### How the density of Co3PtSiS2 (R-3m) depends on pressure: status of the search

I am looking for the pressure at which the density of Co3PtSiS2 (R-3m) comes to 8.9 g/cm³ (within 0.1 g/cm³), using PBEsol in GPAW. Runs are possible only at 0, 5, 10, 15 and 20 GPa, so the answer has to come from these settings.

My first calculation was at 0 GPa. The result is 8.4 g/cm³. The value so far was too low. Since pressure raises the density, I moved to 10 GPa, on the side this points to, and obtained 8.9 g/cm³. That is close enough to the target of 8.9 g/cm³, and the search ends here.